# Adjustment of the mean nearest-neighbour distance of ZrHf3O8 (R-3m) by pressure

The question addressed here is what pressure gives ZrHf3O8 (R-3m) a mean nearest-neighbour distance of 2.1606 Å, within 0.0020 Å. It is answered by a sequence of PBEsol calculations in VASP 6.6.1. Calculations are available only at the following settings: 0, 5, 10 and 15 GPa.

Starting at 0 GPa, the value obtained is 2.1722 Å.
So far the result is too high. It is known that pressure usually brings the atoms closer together. The search therefore moves to 5 GPa, which yields 2.1596 Å.
This value meets the target of 2.1606 Å within the tolerance, which concludes the search.